## A wanted maximum zone-centre phonon frequency without LO shift among crystals of space group P4/mmm: search notes

Question: which of the 10 crystals of space group P4/mmm has a maximum zone-centre phonon frequency without LO shift of 777.48 cm⁻¹, within 20.00 cm⁻¹? I calculate the maximum zone-centre phonon frequency without LO shift with MACE-MPA-0 in MACE, one candidate at a time. I already have the mean atomic mass for each of them:

| candidate | mean atomic mass (u) |
|---|---|
| YPtSn2 | 130.35 |
| Nb2CoRu | 86.45 |
| LaSc2S4Br | 54.62 |
| Gd2Al4Ga4Co | 69.11 |
| NaLaHf2O6 | 61.49 |
| TaAlGe2O6 | 44.92 |
| TiCu2W | 89.70 |
| Ba2NbGaO6 | 53.33 |
| KScSn2O6 | 41.75 |
| Ta2NbVC4 | 69.22 |

Among crystals of space group P4/mmm, a higher mean atomic mass has mostly gone with a lower maximum zone-centre phonon frequency without LO shift in earlier results, so I let the mean atomic mass guide my choice. For TiCu2W, the first candidate, the maximum zone-centre phonon frequency without LO shift is 197.57 cm⁻¹. Below target, so I go to KScSn2O6, with a lower mean atomic mass of 41.75 u, and get 788.58 cm⁻¹. This is the crystal I was looking for, and the search ends after two runs.